The aim is to find the biaxial strain in the (001) plane at which the density of ZrMo5N6 (C2/m) equals 9.031 g/cm³ to within 0.010 g/cm³. Calculations were performed with PET-OMAD-S in UPET. The computed settings are restricted to -0.8, 0, +0.8 and +1.6 %.

The first run, at 0 %, gives 8.941 g/cm³.

The result is too low. The side of the next step is fixed by the fact that stretching a crystal usually lowers its density, and the run at −0.8 % gave 9.036 g/cm³.

This is within the tolerance, and the search ends after two runs.

Exactly 9.031 g/cm³ is expected at about −0.758 %, as interpolated between the runs.